Among 15 crystals of four elements, the task is to find one with a longitudinal speed of sound of 6.01 km/s, within 0.10 km/s. Candidates were run with MACE-MPA-0 in MACE, one by one.

Below, each candidate is listed with its mean nearest-neighbour distance as found in earlier calculations.

| candidate | mean nearest-neighbour distance (Å) |
|---|---|
| LiCuAg6O4 (I222) | 2.0953 |
| Mg4HfTiO8 (C2/m) | 2.0075 |
| BaSrCuO3 (Pmmn) | 2.1861 |
| HfCrCN (Cm) | 2.1128 |
| Ba2TaBiO6 (C2/m) | 2.1977 |
| Hf2SiGeO8 (C2/m) | 1.8746 |
| K8TiPbO8 (P1) | 2.2928 |
| Zr2TiTa5Si4 (Cmm2) | 2.6449 |
| Y4PIO4 (C2/m) | 2.3918 |
| Sc2GeSnO7 (Cm) | 1.8925 |
| Ba2NbFeO6 (P4/mmm) | 2.1808 |
| TaNbRuW (F-43m) | 2.7699 |
| Lu2TaNbO8 (Immm) | 2.0271 |
| ZnCu2GeTe4 (Ama2) | 2.6103 |
| KSn2BiO6 (P4/mmm) | 2.2009 |

Among crystals of four elements, a larger mean nearest-neighbour distance has mostly gone with a lower longitudinal speed of sound in earlier results, and the search uses this.

1. Starting with Sc2GeSnO7, the calculated longitudinal speed of sound is 6.37 km/s.
2. Above the target, so the search turns to a larger mean nearest-neighbour distance. For Mg4HfTiO8, with a mean nearest-neighbour distance of 2.0075 Å, the result is 7.31 km/s.
3. The result for Mg4HfTiO8 moved away from the target, against the rule of thumb, so the mean nearest-neighbour distance is not all that matters. The search continues. Since the value is too high, the next candidate should have a larger mean nearest-neighbour distance. That is K8TiPbO8, at 2.2928 Å, and it yields 4.13 km/s.
4. A straight-line estimate through the last two results lands at a mean nearest-neighbour distance of about 2.1241 Å. Since HfCrCN, at 2.1128 Å, is closest among the rest, it was run next and gave 6.11 km/s.

So this is the crystal we were after, and no further candidates need checking.